Matching a target volume per atom within crystals that contain vanadium

The question here is which of 12 crystals that contain vanadium has a volume per atom of 13.863 Å³, within 0.300 Å³. We calculate the volume per atom for one candidate at a time with PBE in VASP 6.6.1.

The mean atomic mass is already known for every candidate, as listed below.

```
candidate,structure,mean atomic mass (u)
VCoO4,Cmmm,29.0
V4GaNi4Si3,P-43m,49.4
VSnPbC,Pmm2,97.2
VCrNi3Sb4,P6_3/mmc,85.1
VBrN,Cmmm,48.3
HfV2WO8,Pmmm,49.4
V4Si3Ge,Pmmm,45.1
V7Co6B2C6,P6/m,38.3
HfVGe2O8,C222,41.9
NbVW2Si4Ge4,Pmma,76.2
VCoNiSi6,I4mm,37.5
VFeN2,R-3m,33.7
```

For crystals that contain vanadium, earlier results suggest that the mean atomic mass and the volume per atom tend to rise together: a higher mean atomic mass mostly means a larger volume per atom. That guides which candidate to try.

1. The first candidate, VCoO4, gives 9.318 Å³.
2. That is too low. The next candidate, V4GaNi4Si3, has a higher mean atomic mass (49.4 u) and gives 13.889 Å³.

This crystal meets the target of 13.863 Å³ within the tolerance, and the search ends.